Finding a crystal of a chosen elastic constant C12 among crystals that contain magnesium

Sought: which of 14 crystals that contain magnesium has an elastic constant C12 of 27 GPa, within 3 GPa. The elastic constant C12 is calculated with PBE in VASP, one candidate at a time. The candidates and their volume per atom, taken from earlier calculations:

| candidate | volume per atom (Å³) |
|---|---|
| MgZn3Se4 (Pm-3m) | 19.76 |
| MgSe (wurtzite) | 26.90 |
| Mg2SeS (P3m1) | 24.90 |
| MgCd2Te3 (P6_3mc) | 35.68 |
| Li2MgPbP2O8 (P-3) | 11.13 |
| Mg3Cd3SeS5 (P3m1) | 25.19 |
| Mg4ZnS5 (I4/m) | 17.60 |
| MgZn4S5 (R3m) | 20.75 |
| Mg2GeO4 (P-3m1) | 11.36 |
| MgGeO3 (R-3) | 10.07 |
| MgHgS2 (P3m1) | 24.97 |
| MgO (zinc blende) | 12.23 |
| CaMgTeSe (R3m) | 26.54 |
| Mg2CdSbCl3 (P4/mmm) | 25.38 |

Earlier results for crystals that contain magnesium show that those with a larger volume per atom mostly have a lower elastic constant C12. This was used to guide the choice.

First candidate: MgHgS2. Result: 45 GPa. Above target, so the next candidate has a larger volume per atom: CaMgTeSe at 26.54 Å³, giving 30 GPa. The crystal sought has been found.